Target: a mean nearest-neighbour distance of 2.71 Å for ZrW2Mo (P2/m), within 0.01 Å. The pressure is varied in MACE-MPA-0 runs with MACE 0.3.16. The only available settings are 0, 5, 10 and 20 GPa.

The search starts at 5 GPa, which gives 2.75 Å. Because pressure usually brings the atoms closer together, a value that is too high points to 10 GPa as the next setting. It gives 2.74 Å.

From the last two runs, a straight line points to about 25.0 GPa. Running at the nearest setting, 20 GPa, gives 2.71 Å. That is close enough to the target of 2.71 Å, and the search stops after three runs.